The change in volume per atom is calculated with PBE+D3(BJ) in GPAW for one candidate at a time, until one of 11 point defects in crystals that contain molybdenum gives 1.466 % within 0.060 %. For each candidate, the distance to the site's neighbours from previous calculations is shown in the table below.

```json
[
  {"candidate": "W3MoSe4S4", "crystal structure": "P-6m2", "defect": "Cl-doped, cell of 36 atoms", "mean distance to neighbours (Å)": 2.48},
  {"candidate": "VMoSe2S2", "crystal structure": "P-6m2", "defect": "Cl-doped, cell of 24 atoms", "mean distance to neighbours (Å)": 2.44},
  {"candidate": "TaMoS4", "crystal structure": "P-6m2", "defect": "Sb-doped, cell of 24 atoms", "mean distance to neighbours (Å)": 2.92},
  {"candidate": "Mo4Te3Se2S3", "crystal structure": "P3m1", "defect": "Re-doped, cell of 36 atoms", "mean distance to neighbours (Å)": 2.61},
  {"candidate": "MoSe2", "crystal structure": "P6_3/mmc", "defect": "Ta-doped, −2% biaxial strain in the (0001) plane, cell of 24 atoms", "mean distance to neighbours (Å)": 2.54},
  {"candidate": "TaMoSe4", "crystal structure": "P-6m2", "defect": "Nb-doped, cell of 24 atoms", "mean distance to neighbours (Å)": 2.58},
  {"candidate": "WMo3SeS7", "crystal structure": "P3m1", "defect": "11.1% Re", "mean distance to neighbours (Å)": 2.38},
  {"candidate": "Mo4TeSeS6", "crystal structure": "P3m1", "defect": "P-doped, cell of 36 atoms", "mean distance to neighbours (Å)": 2.43},
  {"candidate": "NbMoTe2Se2", "crystal structure": "P-6m2", "defect": "Bi-doped, cell of 24 atoms", "mean distance to neighbours (Å)": 3.01},
  {"candidate": "Mo2TeSe2S", "crystal structure": "P-3m1", "defect": "Sb-doped, cell of 36 atoms", "mean distance to neighbours (Å)": 2.73},
  {"candidate": "WMoSeS3", "crystal structure": "P3m1", "defect": "8.33% Cl", "mean distance to neighbours (Å)": 2.52}
]
```

The choice is guided by a trend seen in earlier results for point defects in crystals that contain molybdenum: the distance to the site's neighbours and the change in volume per atom mostly rise together.

1. The first candidate is WMo3SeS7 with 11.1% Re, with a change in volume per atom of −0.360 %.
2. Too low. A larger distance to the site's neighbours is chosen next, that of Sb-doped TaMoS4 (2.92 Å), which yields 1.434 %.

The crystal sought is thus identified after two runs.